## The effective hole mass of HfSnS4 (P-3m1) as a function of pressure

I looked for the pressure at which HfSnS4 (P-3m1) has an effective hole mass of 0.53 mₑ, allowing 0.01 mₑ either way, and used LDA+SOC in GPAW for every run. Before these calculations, the crystal structures were relaxed with PBE+D3(BJ). The settings are limited to 0, 0.5, 1 and 2 GPa, so any run has to use one of them.

At 1 GPa, the first run gave 0.59 mₑ. The value is too high, and one run alone does not show the direction. A second run at 0.5 GPa gave 0.63 mₑ. A straight line through the last two runs reaches the target at about 1.75 GPa. The nearest setting available is 2 GPa, and it gave 0.54 mₑ. This run meets the target. The answer is 2 GPa, with 0.54 mₑ, found in three runs.